This search looked for the pressure at which H9C14NO (P2_1/c) had a band gap of 0.406 eV, within 0.040 eV. All runs used rev-vdW-DF2 in VASP 6.6.1. The calculations started from crystal structures that had been relaxed with r2SCAN+D3(BJ). Calculations were possible only at 0, 1.5, 3 and 6 GPa, so the search was restricted to these settings.

The search began with a run at 0 GPa and a result of 0.487 eV. The opening run sat at one end of the range of settings, and its result was too high. That left settings on one side only, and the run at 3 GPa that followed gave 0.151 eV. Since the target fell between the values at 0 GPa and 3 GPa, we chose 1.5 GPa, which lies between them, and obtained 0.288 eV. No setting met the requirement. The neighbouring settings 0 GPa and 1.5 GPa gave results on either side of 0.406 eV, and both were outside the tolerance. 0 GPa came closest, at 0.487 eV, and linear interpolation placed the target at roughly 0.6 GPa.